The question here is at which share of O replaced by N the lattice parameter c of SrCu2O3 (Cmmm) reaches 3.54 Å, within 0.01 Å. Calculations with PBEsol in VASP answer it. Since the calculations can only be done at 0, 5.56, 8.33 and 16.67 %, the question really comes down to which of these settings gets closest.

Starting at 8.33 %, the value is 3.52 Å. Since the result falls short and one run says nothing about the direction, the next step is simply a test at 5.56 %. That gives 3.51 Å. From the last two runs, a linear estimate gives about 13.9 %. Taking the nearest available setting, 16.67 %, the result is 3.54 Å. The run at 16.67 % gives 3.54 Å, which is within the tolerance. That makes three runs altogether.